# Reaching a target mean nearest-neighbour distance in YN (rock salt) by adjusting the share of Y replaced by In

The target is a mean nearest-neighbour distance of 2.4114 Å for YN (rock salt), with a tolerance of 0.0050 Å. Runs with PBEsol in VASP 6.6.1 are made at different values of the share of Y replaced by In until it is met. The accessible settings are limited to 0, 25, 50, 75 and 100 %.

The search begins at 50 %, which yields 2.3846 Å. This value is too low. One run does not show which way to move, so a second run is made at 0 %. It gives 2.4274 Å.

Drawing a straight line through the two latest points places the target near 19 %. The run is made at 25 %, the nearest available setting, and gives 2.4087 Å. This lies within the tolerance of the target, and the search ends.